The 10 candidates are films with (001) faces, and the aim is an ionisation energy of 5.71 eV within 0.09 eV. Calculations use r2SCAN in VASP, one candidate per run.

Earlier calculations give the following values of mean nearest-neighbour distance for the candidates.

| candidate | crystal structure | film | mean nearest-neighbour distance (Å) |
|---|---|---|---|
| CaSO4(001) | Cmcm | 3.5 Å | 1.633 |
| AgReO4(001) | I4_1/a | 8.5 Å | 1.874 |
| In2AsP(001) | P2_13 | 11.1 Å | 2.539 |
| PtSnSe(001) | P2_13 | 12.7 Å | 2.529 |
| TaAlO4(001) | P2/c | 7.3 Å | 1.860 |
| GaAs(001) | Pa-3 | 10.4 Å | 2.398 |
| ZnWO4(001) | P2/c | 12.3 Å | 1.856 |
| Cu2S(001) | P4_32_12 | 7.8 Å | 2.214 |
| MgGeO2(001) | Pnma | 10.1 Å | 1.890 |
| TaInO4(001) | P2/c | 10.3 Å | 1.942 |

Among films with (001) faces, a larger mean nearest-neighbour distance has mostly gone with a lower ionisation energy in earlier results. The choice is guided by this. The search starts with CaSO4(001), for which an ionisation energy of 7.16 eV is obtained. To bring the result down, Cu2S(001) is calculated next, with a larger mean nearest-neighbour distance of 2.214 Å. It gives 4.69 eV. A straight line through the last two points meets the target at a mean nearest-neighbour distance of about 1.974 Å. TaInO4(001) is taken as nearest, at 1.942 Å, and gives 7.02 eV. The search is closed with no result. The results and the guiding rule place the mean nearest-neighbour distance of the wanted crystal between 1.942 Å and 2.214 Å. None of the candidates not yet tried has a mean nearest-neighbour distance in that range. The closest was Cu2S(001), with 4.69 eV.